# Identification of a crystal with a specified minimum optical phonon frequency among crystals of the CdI2 type

The objective was a minimum optical phonon frequency of 120.9 cm⁻¹, within 5.0 cm⁻¹, from one of 11 crystals of the CdI2 type. Candidates were calculated one after another in SevenNet 0.13.0 with SevenNet-0.

The mean nearest-neighbour distance of each candidate was already known from earlier calculations and is listed below.

| candidate | mean nearest-neighbour distance (Å) |
|---|---|
| BaGe2 | 2.883 |
| Ta2C | 2.194 |
| Co2Ni | 2.462 |
| Al2Ru | 2.605 |
| BaSn2 | 3.163 |
| CoAg2 | 2.725 |
| Al2Co | 2.438 |
| Al2Ni | 2.476 |
| Co2Rh | 2.480 |
| NbMo2 | 2.744 |
| Ti2N | 2.083 |

Previous results for crystals of the CdI2 type had shown that a larger mean nearest-neighbour distance was mostly accompanied by a lower minimum optical phonon frequency, and the next pick was based on this.

The search started with BaGe2, which gave 60.5 cm⁻¹. Since the value fell short of the target, Co2Rh was chosen for its smaller mean nearest-neighbour distance of 2.480 Å. The result was 87.4 cm⁻¹. To bring the value up, a smaller mean nearest-neighbour distance was needed. Ta2C, at 2.194 Å, was calculated and returned 118.3 cm⁻¹. With 118.3 cm⁻¹, Ta2C was within tolerance, and the search ended after three runs.